At which strain along [0001] under uniaxial stress does the transverse strain of In4Ni5Cu3 (P3m1) come to 0.70 %, within 0.07 %? Calculations with SevenNet-0 in SevenNet 0.13.0 are used to answer this. Runs can be performed at -2, -1, +1 and +2 %, and at no other setting.

A first calculation at +2 % gives −0.69 %. It is known that a crystal that is stretched in one direction usually shrinks across it. As the value was too low, the search moved to −1 %, and the result was 0.35 %. From a straight line through the two latest runs, the target lies at about −2.0 %. The nearest setting available is −2 %. It gives 0.71 %. The deviation from the target is within the tolerance. The search therefore ends.